### Finding the biaxial strain in the (010) plane that gives AlIn3Sb4 (Cm) the wanted mean nearest-neighbour distance

For AlIn3Sb4 (Cm), I look for the biaxial strain in the (010) plane that brings the mean nearest-neighbour distance to 2.773 Å, with a tolerance of 0.002 Å. Each run is a PBEsol calculation in VASP. The settings at which I am able to carry out runs are 0, +1, +2 and +3 %.

At 0 % the calculation gives 2.745 Å.

My result is too low at this point. Since stretching a crystal usually moves its atoms apart, the next setting should be +2 %. It gives 2.772 Å.

The run at +2 % gives 2.772 Å and so meets the target. I stop here.